The aim was a minimum direct gap of 1.45 eV for GaIn3Se2S2 (P3m1), within 0.06 eV, by varying the biaxial strain in the (0001) plane. Calculations used HSE06@PBE in GPAW. Before these calculations, the structures were relaxed with PBE+D3(BJ). Only -4.5, -3, -1.5 and 0 % are available as settings for the runs.

At 0 %, the result is 1.26 eV. The first run, at one end of the range of settings, gave a value below the target. All remaining settings lay on one side of it. We therefore ran -3 % next, which gave 1.83 eV. From a straight line through the last two results, the target lies at about -1.0 %. At -1.5 %, the closest setting, the value is 1.55 eV. No available setting reaches 1.45 eV within the tolerance. The two neighbouring settings -1.5 % and 0 % give results on either side of it. Of these, -1.5 % is closer, with 1.55 eV. Linear interpolation places the target at about -1.0 %.